At what strain along [100] under uniaxial stress does TaNbB2 (Amm2) attain a mean nearest-neighbour distance of 2.1848 Å, to within 0.0020 Å? Calculations with PBE in VASP are used to answer this. Calculations are available only at the following settings: 0, +1, +2 and +3 %.

Starting at 0 %, one obtains 2.1516 Å. The result up to this point is too low. Given that stretching a crystal usually moves its atoms apart, the setting +1 % is examined next. It gives 2.1628 Å. A linear estimate from the last two runs places the target near +3.0 %. The closest setting available is +3 %, which yields 2.1848 Å. The result lies within the tolerance, so the search is concluded.